Using UPET 0.3.1 with PET-MAD-S 1.6, we search for the strain along [010] under uniaxial stress at which the volume per atom of WMoN2 (C2/m) equals 10.019 Å³, allowing 0.005 Å³. Runs can be performed at 0, +0.8, +1.6 and +2.4 %, but not at any intermediate setting.

We start at 0 %, which gives 9.993 Å³. The result so far is too low. Since stretching a crystal usually gives it more volume, we move to +0.8 %, which gives 10.022 Å³. This matches the target of 10.019 Å³ within the tolerance, so the search ends. An interpolation between runs places exactly 10.019 Å³ near +0.717 %.